We want the biaxial strain in the (0001) plane at which the mean nearest-neighbour distance of Li14P2N6O3 (P-3) comes to 1.8767 Å, give or take 0.0020 Å, and we are finding it with PET-OMat-S in UPET. For now, the set of settings we can run is limited to -2.4, -1.2, 0, +1.2 and +2.4 %.

At -2.4 %, the starting point, the result is 1.8501 Å. Our current value is too low, and stretching a crystal usually moves its atoms apart. That tells us which side to search, so the next setting was 0 %, giving 1.8670 Å.

A linear estimate from the last two runs points to about +1.4 %. The nearest available setting is +1.2 %, and it gives 1.8759 Å. With that inside the tolerance, we can stop. The search used three runs altogether.